## Searching crystals that contain nickel for a given Fermi velocity

Among 13 crystals that contain nickel, I searched for a Fermi velocity of 2.90 ×10⁵ m/s within 0.20 ×10⁵ m/s, running AM05 in Quantum ESPRESSO for one candidate at a time.

Known volumes per atom from earlier calculations, per candidate:

```json
[
  {"candidate": "Ni3Si (Cu3Au type)", "volume per atom (Å³)": 10.302},
  {"candidate": "NiPd (WC type)", "volume per atom (Å³)": 12.745},
  {"candidate": "NiPt (R-3m)", "volume per atom (Å³)": 12.918},
  {"candidate": "TiNiSi2 (P4/mmm)", "volume per atom (Å³)": 12.370},
  {"candidate": "NiO (zinc blende)", "volume per atom (Å³)": 10.710},
  {"candidate": "Al3Ni (R-3m)", "volume per atom (Å³)": 14.120},
  {"candidate": "NiCuAgSn (F-43m)", "volume per atom (Å³)": 14.789},
  {"candidate": "AlNi (CsCl type)", "volume per atom (Å³)": 11.677},
  {"candidate": "NiSi2 (fluorite)", "volume per atom (Å³)": 12.973},
  {"candidate": "FeCoNi2 (P-3m1)", "volume per atom (Å³)": 10.489},
  {"candidate": "NiCuAuSn (F-43m)", "volume per atom (Å³)": 14.989},
  {"candidate": "NiCuTeSe (R3m)", "volume per atom (Å³)": 17.055},
  {"candidate": "FeNi2Pt (P-3m1)", "volume per atom (Å³)": 12.011}
]
```

In crystals that contain nickel, the volume per atom and Fermi velocity have mostly moved together in earlier results: a larger volume per atom, a higher Fermi velocity. That is used to pick the next candidate.

NiCuAuSn first: 7.16 ×10⁵ m/s. Since the value is too high, a smaller volume per atom is needed. NiO, with 10.710 Å³, gives 2.68 ×10⁵ m/s. Too low, so next a crystal with a larger volume per atom: FeNi2Pt (12.011 Å³), which gives 3.02 ×10⁵ m/s. That is close enough to 2.90 ×10⁵ m/s to be within the tolerance, so this crystal is the one sought.